Which of 9 crystals of space group P-3m1 has a density of 6.2 g/cm³, within 0.3 g/cm³? To find out, the density is calculated with PBE in the unnamed plane-wave code, one candidate at a time.

The mean atomic mass of all candidates is already available and is shown below.

```
candidate  mean atomic mass (u)
Mg5NiTe6                  78.82
Mo5Si                     84.64
Al3Co2Ru                  49.98
Ca2RuO3                   38.20
Cs2B3                     59.65
Li2H                       4.96
W2Mo                     154.54
Li3ZrN2                   23.34
Li2AlO2                   14.57
```

Earlier results for crystals of space group P-3m1 offer a useful guide: among them, a higher mean atomic mass mostly goes with a higher density. That pattern shapes the choice of which candidate to try. For Cs2B3, the first crystal tried, the result is 4.6 g/cm³. Being too low, the result points towards a higher mean atomic mass, so Mg5NiTe6 is tried next. Its mean atomic mass is 78.82 u, and it yields 5.1 g/cm³. That is too low, so the next candidate should have a higher mean atomic mass: Mo5Si, with 84.64 u. It gives 9.3 g/cm³. The search closes here with nothing found. The results so far, read together with the rule that guided each choice, place the wanted mean atomic mass between 78.82 u and 84.64 u. No candidate left to try lies in that range, and the closest any result came was Mg5NiTe6's 5.1 g/cm³.